For SrZrAl2O6 (P4/mmm), the pressure giving a volume per atom of 9.851 Å³, within 0.010 Å³, is located through PET-MAD-S 1.6+D3(BJ) calculations in UPET 0.3.1. Only the following settings are available for runs: 0, 2, 4 and 6 GPa.

The search begins at 0 GPa, with a result of 9.947 Å³.

Pressure lowers the volume per atom. As the value is too high, 2 GPa is the next setting to try. It gives 9.856 Å³. With this result inside the tolerance, the search ends. It took two runs.